# The ionisation energy of BiSb3Te6 (single layer) and the biaxial strain in its plane that delivers it

The aim here is to find the biaxial strain in its plane at which BiSb3Te6 (single layer) has an ionisation energy of 5.104 eV, give or take 0.004 eV, using calculations with PBEsol in GPAW. The calculations can only be run at a fixed set of settings, however: 0, +0.5, +1 and +1.5 %.

Starting at 0 %, we obtain 5.045 eV. The search began at an extreme setting, and the result came out too low. That leaves settings on one side only. Trying +0.5 % next gives 5.075 eV. On a straight line through the last two points, the target falls at about +0.98 %. The closest setting we can use is +1 %, and it yields 5.106 eV. The result is within the tolerance, so the search finishes after three runs.

For reference, all the runs are gathered in the table that follows, in the order they were made.

```
strain (%),ionisation energy (eV)
0,5.045
0.5,5.075
1,5.106
```